The aim was to find the pressure at which SrZrO3 (P4mm) attained a lattice parameter c of 4.12 Å within 0.01 Å. Calculations were performed with PBE in GPAW 26.7.0. Only the settings 0, 3, 6 and 9 GPa were available for the calculations.

At 0 GPa, the initial run resulted in 4.21 Å. The next step followed from the fact that pressure usually shortens the lattice parameters. Given that the value so far was too high, 3 GPa was evaluated and produced 4.17 Å. A linear estimate from the last two runs placed the target near 6.7 GPa. The run at 6 GPa, the closest available setting, yielded 4.14 Å. A linear estimate based on the last two runs gave about 8.0 GPa, and the next calculation was made at the nearest setting, 9 GPa. It gave 4.11 Å. With this value within the tolerance, the search ended.